For Y2GaInO6 (P-6m2), the pressure is sought at which the density equals 5.58 g/cm³ to within 0.01 g/cm³. The runs were made in VASP with PBE. The choice of setting is confined to 0, 1.5, 3 and 6 GPa, as runs cannot be performed anywhere else.

A first run was made at 3 GPa, giving 5.69 g/cm³. Because pressure raises the density, a value that is too high indicates on which side the next setting should lie. The run is therefore made with 0 GPa. It gives 5.58 g/cm³. The value is accepted, since it falls within the tolerance of the target. The search ends after two runs.